The target is a volume per atom of 23.39 Å³ for In4SbAsP2 (Pm), with a tolerance of 0.30 Å³. The setting to be varied is the share of In replaced by Al. All runs use revTPSS in VASP 6.6.1. Runs are possible at 0, 25, 50, 75 and 100 %, and at no other setting.

We begin at 75 %. The result is 24.50 Å³. So far the value is too high. To learn which way to go, we calculate at 100 % as well. This gives 23.23 Å³. The target of 23.39 Å³ is thus met. The search required two runs. An interpolation between the runs places the exact value of 23.39 Å³ at about 96.9 %.